# Isotropic strain and the minimum direct gap of Ga2O3 (corundum)

The task is to find the isotropic strain at which the minimum direct gap of Ga2O3 (corundum) reaches 2.35 eV, within 0.05 eV. PBEsol calculations in the unnamed code provide the answer. The available runs cover 0, +0.75, +1.5, +2.25 and +3 % and no settings in between.

At 0 %, the first run yields 2.95 eV. The search opens at the extreme end of the range, and the result there is too high. That leaves settings on one side only. We run +1.5 % next and obtain 2.47 eV. The direction is right and the step too small. A run further on, at +3 %, yields 2.02 eV. A linear estimate from the last two results points to roughly +1.90 %, so the next run goes to +2.25 %, the closest available setting, and returns 2.24 eV. This search ends without a qualifying setting. The neighbouring settings +1.5 % and +2.25 % bracket the target of 2.35 eV, and neither falls within the tolerance. The closest result belongs to +2.25 %, at 2.24 eV. Linear interpolation between the two results gives about +1.89 % for the target.

The runs described above appear below in chronological order.

| strain (%) | minimum direct gap (eV) |
|---|---|
| 0 | 2.95 |
| 1.5 | 2.47 |
| 3 | 2.02 |
| 2.25 | 2.24 |